Goal: find, among 10 crystals of four elements, a crystal whose shear modulus is 20 GPa give or take 3 GPa. Method: SevenNet-0, code: SevenNet, one crystal per run. Earlier calculations give the formation energy for each candidate, as listed below.

| candidate | structure | formation energy (eV/atom) |
|---|---|---|
| ZrSi5Ge3C3 | P3m1 | 0.0948 |
| La2ZrPbO6 | R-3 | -2.9045 |
| Cs2Ni2PdSe4 | C2/m | -0.6891 |
| Ba2AuPtAs2 | P-6m2 | -0.9946 |
| GeSnSeS3 | Ima2 | -0.2960 |
| MgGeSnO5 | Amm2 | -1.8986 |
| Na2TaSbO6 | P2_1/c | -2.1492 |
| Mg2TiSiO6 | R3 | -2.8264 |
| Ba3Sc2HfO9 | P-3m1 | -3.0265 |
| HfTi2TaO8 | C2/m | -3.1077 |

For crystals of four elements, earlier results show a shear modulus that is mostly lower where the formation energy is higher. We let this guide which candidate to try.

1. We start with MgGeSnO5, which gives 61 GPa.
2. That is too high, so next we take a crystal with a higher formation energy: GeSnSeS3, whose formation energy is -0.2960 eV/atom. It gives 18 GPa.

That meets the target of 20 GPa within the tolerance, and the search stops here.